# Target density of Au (bcc): search over share of Au replaced by Na

At which share of Au replaced by Na does the density of Au (bcc) reach 18.095 g/cm³, within 0.900 g/cm³? Calculations with PET-OMat-S in UPET answer this. The settings open to calculation are 0, 25, 50, 75 and 100 %, and no others.

The search starts at 25 %, with a result of 13.525 g/cm³. This is too low, and one run does not show which way to go. A second run at 50 % gives 8.318 g/cm³. Taking the last two runs as a straight line, the target falls at about 3 %. The closest setting available, 0 %, yields 18.168 g/cm³. The result is within the tolerance, and the search stops.